**Thickness of a film with (110) faces as a means of setting the electron affinity of LiGaSe2 (I-42d)**

We determine the thickness of a film with (110) faces at which the electron affinity of LiGaSe2 (I-42d) reaches 3.727 eV to within 0.001 eV, using PBEsol calculations in GPAW. The settings considered here are limited to 4.2, 6.2, 8.3 and 10.4 Å.

At 6.2 Å, the first run returns 3.586 eV.

As the result lies below the target and the direction of change is not yet known, a second calculation is carried out at 8.3 Å. It gives 3.724 eV.

Moving further in the same direction, to 10.4 Å, is required, as the last step did not go far enough. The result is 3.727 eV.

Agreement with 3.727 eV is thus achieved within the tolerance, concluding the search after three runs.